Question: which of 11 crystals that contain phosphorus has a minimum direct gap of 2.292 eV, within 0.070 eV? The minimum direct gap is calculated for one candidate at a time with HSE06 in VASP 6.6.1. All structures had been relaxed with PBEsol prior to the calculations. The table gives the known mean atomic mass of each candidate.

```
candidate     structure  mean atomic mass (u)
AlGa2InAs2P2         Pm                    62
GaAlP2           Pmc2_1                    40
SrCaPCl          P4/mmm                    49
Sr3BPO3        P6_3/mmc                    44
Ga2AsP            I-42d                    61
Bi4PIO4            C2/m                   106
Ga3SbP2            P3m1                    65
Al2In2PN3            Cm                    45
In5As2P3          I-4m2                    82
Al2AsP           Pmn2_1                    40
Al2BSbP2           P3m1                    41
```

Guide for the search: in crystals that contain phosphorus, earlier results pair a higher mean atomic mass mostly with a smaller minimum direct gap.

1. For In5As2P3, calculated first, the result is 1.010 eV.
2. Since the value is below the target, SrCaPCl follows, with its lower mean atomic mass of 49 u. It gives 0.782 eV.
3. SrCaPCl does not follow the rule of thumb: its result is further from the target. Other factors besides the mean atomic mass play a part. A lower mean atomic mass should raise the result. Candidate GaAlP2 (40 u) gives 2.378 eV.
4. The result is too high. The next candidate is Al2BSbP2, with a higher mean atomic mass of 41 u. It gives 2.235 eV.

This crystal is the one sought. Search complete.